Search over biaxial strain in the (110) plane for a set volume per atom of AlBN2 (P-4m2)

The task is to find the biaxial strain in the (110) plane for which the volume per atom of AlBN2 (P-4m2) equals 7.71 Å³, allowing 0.03 Å³. Runs are done with PBEsol in VASP 6.6.1. Calculations are limited to the settings -3, -1.5, 0, +1.5 and +3 %.

The first calculation, at 0 %, comes out at 8.02 Å³.

As the value is too high and stretching a crystal usually gives it more volume, the search moves to -1.5 %. This gives 7.88 Å³.

From a linear estimate the target lies at about -3.3 %. The run at -3 %, as near as is available, gives 7.73 Å³.

That meets the target of 7.71 Å³ within tolerance. No further runs needed.